Using UPET with PET-OMAD-S+D3(BJ), a series of runs is made to locate the strain along [010] under uniaxial stress at which the volume per atom of WSeS (Cm) matches 18.05 Å³ to within 0.02 Å³. Only the settings -1.5, 0, +1.5 and +3 % are available for these runs.

Run one is made at 0 % and gives 17.75 Å³. It is known that stretching a crystal usually gives it more volume. With the present value too low, the search therefore moves to +1.5 %, which returns 17.89 Å³. The last two points, joined by a straight line, meet the target at around +3.2 %. Taking the nearest available setting, +3 %, the result is 18.04 Å³. That lies within tolerance of the target of 18.05 Å³, and the search stops after three runs.

The table below gives each of the runs described above, in the order in which they were completed.

| strain (%) | volume per atom (Å³) |
|---|---|
| 0 | 17.75 |
| 1.5 | 17.89 |
| 3 | 18.04 |